### Identifying a crystal with a specified band gap among crystals of space group P3m1

Calculations with HSE06 in PySCF 2.15.1 were used to find which of 11 crystals of space group P3m1 has a band gap of 1.15 eV, within 0.05 eV. We calculated one candidate at a time. The calculations used structures that had previously been relaxed with r2SCAN.

For all candidates, the mean atomic mass is known in advance, as listed below.

```
candidate  mean atomic mass (u)
Cd2HgS3                      87
InAlSb2                      96
ZnHgTeSe                    118
Hg2SeS                      128
Pb2SeS                      131
GaInN2                       53
CsKSn2P2                     79
CdHgTeSe                    130
Hg3TeSe2                    148
AlGaSbP                      62
ScIn3N4                      56
```

For crystals of space group P3m1, earlier results indicate that the band gap is mostly smaller where the mean atomic mass is higher. The choice of candidates follows this trend. The first calculation, for Hg3TeSe2, gave 0.00 eV. The value was too low. The next candidate, CsKSn2P2, has a lower mean atomic mass of 79 u, and it gave 1.16 eV. It is therefore the crystal that was looked for. The search required two runs.